Which of the crystals of two elements has the wanted bulk modulus?

Here the question is which of 10 crystals of two elements reaches a bulk modulus of 36.69 GPa, give or take 3.00 GPa. The bulk modulus is computed for one candidate at a time, with LDA in CP2K.

The mean nearest-neighbour distance of each candidate is known from earlier calculations and is listed in the table below.

\begin{tabular}{lrr}
\hline
candidate & structure & mean nearest-neighbour distance (Å) \\
\hline
SnSe2 & CdI2 type & 2.700 \\
ZnO & rock salt & 2.115 \\
SiGe & NiAs type & 2.582 \\
CaAl2 & cubic Laves & 2.932 \\
GaAs & Pa-3 & 2.410 \\
Sb2Se3 & R-3m & 2.824 \\
Si3C & P3m1 & 2.002 \\
MnZn3 & Cu3Au type & 2.613 \\
AlSb & wurtzite & 2.639 \\
In2S3 & P-3m1 & 2.556 \\
\hline
\end{tabular}

Among crystals of two elements, a larger mean nearest-neighbour distance has mostly gone with a lower bulk modulus in earlier results. This guides which candidate to try next.

The search begins with AlSb, for which the bulk modulus is 56.46 GPa. The result is too high. Going to a larger mean nearest-neighbour distance leads us to SnSe2 (mean nearest-neighbour distance 2.700 Å), with a result of 37.82 GPa. This crystal meets the target within the tolerance, and no further candidates need to be checked.